## Finding the strain along [010] under uniaxial stress that gives GaIn2Te2Se (Immm) a chosen volume per atom

What strain along [010] under uniaxial stress brings the volume per atom of GaIn2Te2Se (Immm) to 27.01 Å³? We accept anything within 0.04 Å³ and find it with r2SCAN calculations in VASP. Keep in mind that runs are possible only at -3, -1.5, 0, +1.5 and +3 %, and at no other setting.

We begin at 0 %, which gives 27.09 Å³. Here the physics tells us where to go: stretching a crystal usually gives it more volume. Our value is too high, so we step to -1.5 % and get 26.87 Å³. There is no setting left to try. Between -1.5 % and 0 %, which are neighbours, the result passes 27.01 Å³, but both runs fall outside the tolerance. We report 0 % as the closest, with 27.09 Å³, and note that a straight line between the two results gives about -0.5 %.